The task is to find, among 11 films that contain gallium, a crystal whose ionisation energy is 7.2 eV to within 0.1 eV. Each candidate is calculated separately using GPAW with PBE0@PBE. The starting point was a set of structures relaxed earlier with PBEsol.

Before choosing, I collected the band gap of each candidate from earlier calculations, as shown in the following table.

```
candidate         crystal structure                    film  band gap (eV)
GaAs(10-10)                wurtzite                   6.9 Å            2.4
AlGaIn3As5(010)                  Cm                   8.4 Å            2.3
GaPO4(100)                      I-4                   7.4 Å            5.9
AlGaInSb2P(110)              C222_1                   5.7 Å            1.8
AlGa2AsP2(11-20)               P3m1                   9.8 Å            2.1
GaInS3(11-20)                   R3c                  12.7 Å            3.2
GaSb(10-10)                       –  8 Å, Sb at the surface            1.7
LiGaS2(100)                  Pna2_1                  13.1 Å            4.4
GaAl3N4(11-20)                 P3m1                   6.3 Å            4.5
Ga2O3(100)                     C2/m                  11.9 Å            4.7
Ga2AsP(11-20)                  P3m1                   5.9 Å            2.2
```

Among films that contain gallium, earlier results show that a larger band gap mostly goes with a higher ionisation energy. I let this guide which candidate to try.

Starting with GaAs(10-10), I get 5.7 eV for the ionisation energy. The value is below the target. I therefore chose LiGaS2(100), with its larger band gap of 4.4 eV, and got 7.2 eV. This crystal is the one that matches the target of 7.2 eV, so the search is complete.